### Selecting one of the crystals that contain lanthanum by its effective electron mass

The task is to find, among 11 crystals that contain lanthanum, one with an effective electron mass of 0.285 mₑ ± 0.030 mₑ. Candidates are calculated one by one with LDA in VASP.

The table below gives the band gap of each candidate, taken from earlier calculations.

```
candidate	band gap (eV)
La2YAlO6 (C2/m)	3.94
LaAl2BiO6 (P4/mmm)	3.03
LaLuAl2O6 (P4/mmm)	3.16
LaInO3 (P3m1)	1.63
LaAl2BiO6 (R32)	2.75
La2LuAlO6 (C2/m)	3.73
LaYCu2O4 (P2/m)	2.20
LaAlO3 (P3m1)	2.52
LaMgScO4 (I4mm)	2.65
LaScO3 (P3m1)	3.52
LaLuSc2O6 (P-3m1)	2.98
```

Earlier results on crystals that contain lanthanum give a trend. Where the band gap is larger, the effective electron mass is mostly larger. The choice of candidate follows it.

The first candidate is LaAlO3. Its effective electron mass comes out at 0.388 mₑ.

The result lies above the target. Next is LaYCu2O4, with a smaller band gap of 2.20 eV. It gives 0.634 mₑ.

The rule of thumb fails for LaYCu2O4, since the result moved away from the target. More than the band gap plays a role. The search goes on. To lower the result, the next candidate has a smaller band gap: LaInO3 at 1.63 eV, yielding 0.286 mₑ.

This crystal meets the target of 0.285 mₑ. The search stops here.